## Matching a target defect formation energy within a set of cadmium vacancies

The task is to identify which of 10 cadmium vacancies has a defect formation energy of 5.78 eV, within 0.10 eV. The defect formation energy is calculated with PBEsol in the unnamed plane-wave code, one candidate at a time. The candidates and their outward shift of the neighbours, as known from earlier calculations, are given in the table below.

```
candidate   crystal structure                                       defect  mean outward shift of neighbours (Å)
Zn3Cd2Se4S                R3m  Cd vacancy (next to 4 Se), cell of 29 atoms                                −0.288
CdPtF6                    R-3                 Cd vacancy, cell of 31 atoms                                 0.074
Zn2CdO3                Cmc2_1                 Cd vacancy, cell of 23 atoms                                 0.114
CdTe                 wurtzite                 Cd vacancy, cell of 35 atoms                                −0.268
Cd4Se3S                    Cm   Cd vacancy (site 1 of 4), cell of 31 atoms                                −0.147
Zn3Cd4SeS6                R3m   Cd vacancy (site 2 of 4), cell of 41 atoms                                −0.220
ZnCd5Te5S                P3m1   Cd vacancy (site 3 of 5), cell of 35 atoms                                −0.292
Cd6Se5S                    R3   Cd vacancy (site 4 of 4), cell of 23 atoms                                −0.144
CdHClO                 P6_3mc                 Cd vacancy, cell of 31 atoms                                 0.299
MgCdSeS                  Pmm2                 Cd vacancy, cell of 31 atoms                                −0.382
```

Since earlier results for cadmium vacancies show a higher defect formation energy mostly where the outward shift of the neighbours is larger, the candidates are chosen with this in view.

Starting with the Cd vacancy in Zn3Cd2Se4S, one obtains a defect formation energy of 2.85 eV.

As the result falls short of the target, the next candidate should have a larger outward shift of the neighbours. The Cd vacancy in CdHClO, at 0.299 Å, is chosen and yields 5.75 eV.

This result matches the target within the tolerance, so the crystal is the one being looked for. The search required two runs.